The aim is to find the pressure at which the volume per atom of Zr3GaMo3Sn (R3) equals 17.51 Å³ to within 0.06 Å³. I use SevenNet-l3i5 calculations carried out with SevenNet 0.13.0. For this question I was limited to 0, 3, 6, 9 and 12 GPa.

A first calculation at 3 GPa results in 18.11 Å³. At this point my result was too high. It is known that pressure lowers the volume per atom, so the next setting I chose was 6 GPa, and it yielded 17.80 Å³. Following a straight line through the last two runs, the target should lie near 8.8 GPa. The nearest available setting, 9 GPa, gives 17.52 Å³. The result agrees with 17.51 Å³ within the tolerance, which concluded the search. In total I made three runs.